**A target band gap among crystals of space group R3m**

Which of 11 crystals of space group R3m has a band gap of 1.0 eV, within 0.2 eV? We answer this one candidate at a time. Each calculation uses HSE06@PBE in GPAW 26.7.0. The geometry of each crystal was first relaxed with r2SCAN. We already know the mean atomic mass of every candidate. The table lists these values.

| candidate | mean atomic mass (u) |
|---|---|
| KNO3 | 20.22 |
| ZnCdTeSe | 96.09 |
| GaAlSb2 | 85.06 |
| Ga2AsP | 61.34 |
| LiCNO | 12.24 |
| GaAlAs2 | 61.64 |
| SiGeSn2O8 | 38.84 |
| K4BeAsP | 38.76 |
| Zn2TeS | 72.60 |
| GaInO3 | 46.51 |
| CsRbLiInCl6 | 55.28 |

Earlier results for crystals of space group R3m show a pattern. Those with a higher mean atomic mass mostly have a smaller band gap. This guides the choice.

First candidate: GaAlAs2, with a band gap of 1.6 eV. The result lies above the target. So we move to a higher mean atomic mass. Zn2TeS, with 72.60 u, gives 1.1 eV. The result meets 1.0 eV. So this crystal is the answer.